# Target mean nearest-neighbour distance for ZrSi4GeN8 (I-4): a scan over biaxial strain in the (001) plane

The target is a mean nearest-neighbour distance of 1.774 Å for ZrSi4GeN8 (I-4), with a tolerance of 0.001 Å. The setting varied is the biaxial strain in the (001) plane. Each run uses GFN1-xTB in tblite. Only the settings -1.6, -0.8, 0, +0.8 and +1.6 % were available for the runs.

The starting point is 0 %. It gives 1.780 Å. The value obtained so far is too high. Since stretching a crystal usually moves its atoms apart, the search moves to -1.6 %. This run gives 1.774 Å. The target is reached at -1.6 %, with 1.774 Å. In total, two runs were made.